## Mean nearest-neighbour distance of FeTe2 (Pnnm) as a function of thickness of a film with (010) faces

Calculations with SevenNet-0 in SevenNet 0.13.0 were used to find the thickness of a film with (010) faces giving FeTe2 (Pnnm) a mean nearest-neighbour distance of 2.523 Å, within 0.002 Å. Runs were possible only at the following settings: 9.4, 12.5, 15.6 and 18.8 Å.

A first run at 9.4 Å gave 2.486 Å. After the first run at an extreme setting gave a value that was too low, the search was limited to settings on one side. The result for 15.6 Å was 2.515 Å. The step had helped but fell short, and a run further on at 18.8 Å gave 2.523 Å. This was within the tolerance, and the search ended after three runs.

A record of all runs, in the order in which they were performed, is given below.

\begin{tabular}{lr}
\hline
thickness (Å) & mean nearest-neighbour distance (Å) \\
\hline
9.4 & 2.486 \\
15.6 & 2.515 \\
18.8 & 2.523 \\
\hline
\end{tabular}